We look for the share of Se replaced by S that brings the lattice parameter c of BiSb3Se6 (R3m) to 18.60 Å (tolerance 0.02 Å), calculating with rev-vdW-DF2 in VASP 6.6.1. The available settings are 0, 16.7, 66.7, 91.7 and 100 %, and no others.

At 100 %, the result is 18.55 Å.

We started at the end of the range, and the result came out too low. That leaves settings on one side only. Next is 91.7 %, which gives 18.61 Å.

Good enough. The search is finished.